We are given 10 crystals that contain tantalum and need one with a transverse speed of sound of 3.168 km/s, to within 0.040 km/s. Candidates are calculated one by one using PET-OMat-S in UPET.

Before starting, we collect the volume per atom of each candidate from earlier calculations in a table.

```
candidate   structure  volume per atom (Å³)
LiTaO3            R3c                 10.83
Ta4WMo3N8        C2/m                 10.48
Ta3NbN4          C2/c                 10.79
TiTa2C2          R-3m                 12.51
MgTa2O6          Cmmm                 11.81
Ba2ScTaO6      P4/mmm                 14.41
TaW2MoC4         Amm2                 10.75
Ti3Ta3Al2         R32                 17.13
Ta3Nb5N8         P3m1                 11.05
HfTa3Al2C2       P3m1                 15.02
```

Earlier results for crystals that contain tantalum show that those with a larger volume per atom mostly have a lower transverse speed of sound. This guides the choice of the next candidate.

The first candidate is MgTa2O6, whose transverse speed of sound comes out as 3.426 km/s. Too high, then. Next is TiTa2C2, whose volume per atom of 12.51 Å³ is larger, and it yields 3.419 km/s. To bring the result down, the search picks a crystal with a larger volume per atom: Ba2ScTaO6 (14.41 Å³). It gives 3.636 km/s. For Ba2ScTaO6, the outcome runs against the tendency, so volume per atom does not account for everything. The search goes on. To bring the value down, Ti3Ta3Al2 is calculated (volume per atom 17.13 Å³, larger): 2.234 km/s. By a straight line through the two latest results, the target lies near a volume per atom of 15.32 Å³. Trying HfTa3Al2C2 (15.02 Å³) gives 3.145 km/s. With this crystal the search ends after five runs.